Biaxial strain in the (001) plane needed for a given volume per atom of LaNbO4 (I4_1/a)

Which biaxial strain in the (001) plane gives LaNbO4 (I4_1/a) a volume per atom of 14.32 Å³, within 0.01 Å³? Runs with r2SCAN in the unnamed plane-wave code are used to find it. Runs are available only at 0, +0.5, +1 and +1.5 %.

Starting at +1.5 %, the calculation gives 14.40 Å³. The last result was too high. The next setting was chosen on the side indicated by a known effect. That effect is that stretching a crystal usually gives it more volume. With +0.5 %, the value is 14.24 Å³.

A linear estimate from the last two runs puts the target near +1.00 %. The closest setting is +1 %, which gives 14.32 Å³. This is within the tolerance of the target, so the search stops.

Each run described above appears in the table below. The order is the order of computation.

```
strain (%)  volume per atom (Å³)
1.5                        14.40
0.5                        14.24
1                          14.32
```